### Density of LiZnP (half-Heusler) as a function of biaxial strain in the (111) plane

The runs below seek the biaxial strain in the (111) plane at which LiZnP (half-Heusler) has a density of 3.780 g/cm³, within 0.009 g/cm³. All of them were carried out with PBEsol in Quantum ESPRESSO. Because runs are possible only at -3, -2, -1 and 0 %, any setting outside this list lies beyond what the data set can address.

The search begins at -2 %, where the result is 3.899 g/cm³.

The result up to here was too high. Given that stretching a crystal usually lowers its density, the appropriate next setting was 0 %, and it gave 3.775 g/cm³. As this lies within the tolerance of the target, the search ended at this point.